**Locating a crystal with a specified minimum direct gap among crystals that contain lanthanum**

Among 9 crystals that contain lanthanum, we look for one whose minimum direct gap lies within 0.080 eV of 0.974 eV. The calculations use FLEUR at the LDA level, one candidate at a time. Before these calculations, all structures had been relaxed with PBE+D3(BJ). The candidates, with their known values of mean atomic mass, are as follows.

<table>
<tr><th>candidate</th><th>structure</th><th>mean atomic mass (u)</th></tr>
<tr><td>LaBiSe2O</td><td>P4/nmm</td><td>104</td></tr>
<tr><td>LaBiTe2O</td><td>P4/nmm</td><td>124</td></tr>
<tr><td>LaAlTe3</td><td>P3m1</td><td>110</td></tr>
<tr><td>LaBiS2O</td><td>P4/nmm</td><td>86</td></tr>
<tr><td>LaAgTeSe</td><td>R3m</td><td>113</td></tr>
<tr><td>LaAlO3</td><td>P3m1</td><td>43</td></tr>
<tr><td>LaIO</td><td>P4/nmm</td><td>94</td></tr>
<tr><td>La2Se3</td><td>R-3m</td><td>103</td></tr>
<tr><td>LaInTe3</td><td>P3m1</td><td>127</td></tr>
</table>

For crystals that contain lanthanum, earlier calculations indicate that a smaller minimum direct gap mostly accompanies a higher mean atomic mass. The candidates are ranked accordingly. The calculation for LaAgTeSe, the first candidate, yields a minimum direct gap of 1.617 eV. Too high. The next choice is LaInTe3, whose mean atomic mass of 127 u is higher, and it yields 0.647 eV. Linear estimate for the mean atomic mass at the target: about 122 u. Nearest remaining candidate: LaBiTe2O, at 124 u, giving 0.778 eV. The search ends here without a match. On the basis of the results so far and the rule guiding the search, the wanted crystal should have a mean atomic mass between 113 u and 124 u, but none of the candidates not yet calculated falls in that range. The closest result was that of LaBiTe2O, at 0.778 eV.